# Search over share of S replaced by Te for the mean nearest-neighbour distance of MgCdS2 (Cm)

Target: mean nearest-neighbour distance of 2.51 Å for MgCdS2 (Cm), within 0.02 Å. Setting to vary: share of S replaced by Te. Calculations with HSE06 in the unnamed plane-wave code. We can compute at 0, 25, 50, 75 and 100 % and at no other settings.

Run 1, at 75 %, gives 2.66 Å. Over the target. A second setting is needed, 50 %. Result is 2.57 Å. By a straight line through the last two points, the target lies at about 33 %. The run at 25 %, the closest setting available, gives 2.52 Å. Close enough to 2.51 Å. Search done after three runs.